Using PBEsol in VASP 6.6.1, we calculate the linear thermal expansion coefficient at 300 K of 13 crystals of space group I4_1/amd one at a time until we find one that reaches 12.6 ×10⁻⁶/K within 0.3 ×10⁻⁶/K. The table below gives the bulk modulus of every candidate, taken from earlier calculations.

```
candidate,bulk modulus (GPa)
GeO2,182.36
HfSiO4,234.86
TiAl,118.11
YVO4,138.20
SnSiO4,206.51
LiTiO2,186.10
SrSi2,59.15
ZrCO4,217.82
Ge2C,118.33
CaWO4,78.91
WB,362.25
BaCu2O2,76.87
LaPO4,124.24
```

For crystals of space group I4_1/amd, earlier results suggest that the bulk modulus and the linear thermal expansion coefficient at 300 K tend to move in opposite directions: a higher bulk modulus mostly comes with a smaller linear thermal expansion coefficient at 300 K. This helps us choose among the candidates.

The first candidate is Ge2C, and the calculation gives a linear thermal expansion coefficient at 300 K of 4.1 ×10⁻⁶/K. Since the value is too low, the search turns to a lower bulk modulus, choosing SrSi2 (59.15 GPa). It gives 14.1 ×10⁻⁶/K. A straight line through the last two results puts the target at a bulk modulus of about 68.03 GPa. Of the crystals left, BaCu2O2 comes nearest, with 76.87 GPa, and it gives 8.3 ×10⁻⁶/K. At this point the search can go no further. The rule we have followed, together with what the calculations have shown, puts the bulk modulus of the wanted crystal somewhere between 59.15 GPa and 76.87 GPa, yet none of the remaining candidates lies there. Of everything computed in the three runs, the value for SrSi2 came closest, at 14.1 ×10⁻⁶/K.